For MgSiO3 (R-3), a mean nearest-neighbour distance of 1.7880 Å is targeted, with a tolerance of 0.0030 Å. The thickness of a film with (0001) faces is varied, and each setting is calculated with rigid-ion Morse in LAMMPS. The calculations are available only at the following settings: 4.6, 9.1, 13.7 and 18.3 Å.

The search begins at 13.7 Å, which gives 1.7783 Å.

The value falls short of the target. A second setting, 9.1 Å, is tried to see how the result responds. It gives 1.7890 Å. The result meets the target of 1.7880 Å within the tolerance. No further run is needed, and the search ends after two runs.